## Finding the biaxial strain in the (100) plane that gives Zr2TeN (Pmm2) the density of states near the Fermi level we want

Which biaxial strain in the (100) plane gives Zr2TeN (Pmm2) a density of states near the Fermi level of 0.80 states/eV per atom, to within 0.01 states/eV per atom? We find out by calculating with PBE in GPAW. The settings we can actually compute are -3, -1.5, 0, +1.5 and +3 %, and that is the full list.

Our first try is at -3 %, and it comes out at 0.55 states/eV per atom. Starting at an end of the range, we get a value that is too low. That leaves one direction to search in. -1.5 % comes next and gives 0.56 states/eV per atom.

Good direction, too short a step. We go further, to +1.5 %, and get 0.64 states/eV per atom. That step goes the right way but not far enough, so we push on to +3 %, which gives 0.80 states/eV per atom. We are within the tolerance now, so we can stop. In total it takes four runs.

Let's put every run in one table, in the order we made them.

| strain (%) | DOS within 0.2 eV of the Fermi level (states/eV per atom) |
|---|---|
| -3 | 0.55 |
| -1.5 | 0.56 |
| 1.5 | 0.64 |
| 3 | 0.80 |